## Determination of the biaxial strain in the (0001) plane that gave ReMoSeS3 (P3m1) the wanted density

Calculations with PBE+D3(BJ) in GPAW 26.7.0 were run to find the biaxial strain in the (0001) plane that brought the density of ReMoSeS3 (P3m1) to 7.38 g/cm³ within 0.01 g/cm³. Runs were restricted to -1.5, -1, -0.5 and 0 %.

The first run, at 0 %, gave 7.25 g/cm³. It was known that stretching a crystal usually lowers its density. As the current value was too low, the search moved to -0.5 %, which gave 7.29 g/cm³. A straight line through the last two runs reached the target at about -1.62 %. The nearest available setting was -1.5 %, which gave 7.38 g/cm³. The result met the target of 7.38 g/cm³ within the tolerance, so no further runs were made.